Screening crystals of space group Pnma by shear modulus

We have been working through 9 crystals of space group Pnma to find one with a shear modulus of 33 GPa, within 2 GPa, by calculating the shear modulus of each candidate in turn with PET-OMAD-S in UPET. For each of the candidates, the volume per atom is available from previous calculations, as shown below.

```
candidate	volume per atom (Å³)
PtWSi	14.3
LuPtSi	17.5
NaCaI3	38.0
CaF2	12.2
PdSi	14.5
Sr2Ge	32.3
Mg3PN	14.4
ZrPtSi	16.0
LiMgAs	19.5
```

Among crystals of space group Pnma, a larger volume per atom has generally gone together with a lower shear modulus in earlier results, so the search was steered accordingly. We began with ZrPtSi and obtained a shear modulus of 93 GPa. The result was too high. We therefore chose a candidate with a larger volume per atom, Sr2Ge with 32.3 Å³, and obtained 21 GPa. The result was too low. We therefore chose a candidate with a smaller volume per atom, LiMgAs with 19.5 Å³, and obtained 33 GPa. This is the crystal that was sought, so the search ended here after three runs.